GaAgO2 (R-3m): solving for the share of Ag replaced by Hg at a given lattice parameter c

The task is to find the share of Ag replaced by Hg that puts the lattice parameter c of GaAgO2 (R-3m) at 18.640 Å, with a tolerance of 0.020 Å. We calculate with PBEsol, using the unnamed plane-wave code. The available settings are 0, 7.69, 14.29 and 25 %. There are no runs at any other setting.

At 0 %, the result is 18.522 Å. We started at one end of the settings and landed too low. So the search continues on the only side left, with 14.29 %, giving 18.738 Å. Draw a straight line through the last two points: it hits the target near 7.8 %. We take 7.69 %, the closest setting, and get 18.636 Å. That meets the target of 18.640 Å within the tolerance, which ends the search.

For reference, the runs just described, in the order they were carried out:

```
share replaced (%)   c (Å)
0                   18.522
14.29               18.738
7.69                18.636
```